## Tuning the electron affinity of Sn (diamond) through the thickness of a hydrogen-capped film with (110) faces

This search targets an electron affinity of 4.00 eV (within 0.04 eV) for Sn (diamond) by varying the thickness of a hydrogen-capped film with (110) faces. All runs use PBE in GPAW. Only the settings 4.7, 7, 9.4 and 11.7 Å could be computed, so the answer has to be chosen from among them.

I start at 11.7 Å and obtain 4.43 eV. My first result, obtained at one limit of the settings, exceeded the target. With only one direction left to explore, I ran 9.4 Å next and obtained 4.26 eV. Since the previous step went the right way but not far enough, the next run is at 7 Å. The result is 4.00 eV. This is close enough to 4.00 eV to meet the tolerance, and I stopped there.